Which of these 14 crystals of space group I4_1/a that contain oxygen reaches a minimum direct gap of 5.29 eV within 0.10 eV? Running them in turn with HSE06 in the unnamed plane-wave code.

Formation energy of the candidates, from earlier calculations:

```
candidate  formation energy (eV/atom)
NbO2                           -2.649
BiVO4                          -1.951
CaWO4                          -2.667
LuSbO4                         -2.377
NbBiO4                         -2.109
CaMoO4                         -2.548
MgMoO4                         -2.213
BaMoO4                         -2.578
YNbO4                          -3.305
HfGeO4                         -2.683
ScVO4                          -2.973
ScNbO4                         -3.186
LuNbO4                         -3.258
LuBiO4                         -1.979
```

Earlier results on crystals of space group I4_1/a that contain oxygen: as the formation energy rises, the minimum direct gap mostly falls. A higher formation energy usually means a smaller minimum direct gap. This guides which candidate to try.

First candidate: LuNbO4. Minimum direct gap: 5.58 eV.

Over target, so higher formation energy next. Candidate ScVO4, formation energy -2.973 eV/atom. Result: 4.12 eV.

Linear estimate for formation energy: -3.201 eV/atom. ScNbO4 is closest among those left, with -3.186 eV/atom. Value 5.32 eV.

That matches the target of 5.29 eV. This is the crystal we looked for.